Question: which of 12 crystals of space group P4/mmm has a density of 8.95 g/cm³, within 0.20 g/cm³? The density is calculated with SevenNet-l3i5 in SevenNet, one candidate at a time.

Known mean atomic mass of the candidates:

```
candidate,mean atomic mass (u)
HfNbN2,75
La2CrFeO6,48
NbCrCN,43
Ba2ZrMnO6,52
Sr3Hf2SnO9,59
ZrHfPb2O6,78
CoRh,81
ZrTaPb2O6,78
SnPb3Te3S,144
SrCaCu2Se4,71
La3Al2FeO9,45
Pb2SeS,131
```

For crystals of space group P4/mmm, earlier results suggest that the density is mostly higher where the mean atomic mass is higher, so the choice follows the mean atomic mass.

The first candidate, Sr3Hf2SnO9, gives 6.93 g/cm³. To go up, the next choice is CoRh, whose mean atomic mass of 81 u is higher. It gives 10.74 g/cm³. The linear estimate from the last two results is a mean atomic mass of about 71 u. The closest remaining candidate is SrCaCu2Se4, at 71 u: 5.11 g/cm³. The result is too low. Next comes ZrHfPb2O6, whose mean atomic mass is higher (78 u). It gives 8.85 g/cm³. This crystal is the one the search was looking for.